Searching among crystals that contain indium for a chosen band gap

Among 14 crystals that contain indium, we look for one whose band gap is 1.0 eV, to within 0.1 eV. Each candidate is calculated separately with r2SCAN, using GPAW. We take the crystal structures as relaxed earlier with LDA.

For every candidate the mean atomic mass is known in advance, as listed below.

```
candidate     structure  mean atomic mass (u)
InAg2               R3m                110.19
InCuO2         P6_3/mmc                 52.59
ScGaIn2O6            R3                 44.03
In2AsP            P-4m2                 83.88
AlGa6InAs6P2         Cm                 66.98
InP            wurtzite                 72.90
AlGaIn4N6          P3m1                 53.34
GaIn3Sb4          P-43m                112.65
InAgAuPd          F-43m                131.52
GaIn3P4           P-43m                 67.26
Al2In2SbAs3          Pm                 78.77
GaInAs2           P-4m2                 83.60
InTlTe2          I4/mcm                143.60
GaInAsP             R3m                 72.61
```

The choice is guided by what earlier results show for crystals that contain indium. Within this group, a higher mean atomic mass mostly comes with a smaller band gap.

We begin with InAgAuPd, which gives 0.0 eV. We are below the target, and a crystal with a lower mean atomic mass comes next: In2AsP, at 83.88 u. Its result is 0.7 eV. The last two results give a linear estimate. The target should lie at a mean atomic mass of about 63.46 u. Among those left, AlGa6InAs6P2 is closest at 66.98 u. It yields 1.2 eV. A linear estimate gives a mean atomic mass of about 73.74 u. Among the remaining candidates, InP comes closest at 72.90 u. It gives 1.4 eV. This result for InP lies further from the target, which the rule of thumb did not predict. So the mean atomic mass is only part of the picture, and we carry on. Since the value is too high, the next candidate should have a higher mean atomic mass. We take GaInAs2, with 83.60 u, which gives 0.5 eV. From a linear estimate based on the last two runs, the target should lie at a mean atomic mass near 77.66 u. The closest candidate left is Al2In2SbAs3, with 78.77 u. Its result is 1.0 eV. With this, the target of 1.0 eV is met, and the search among the crystals ends.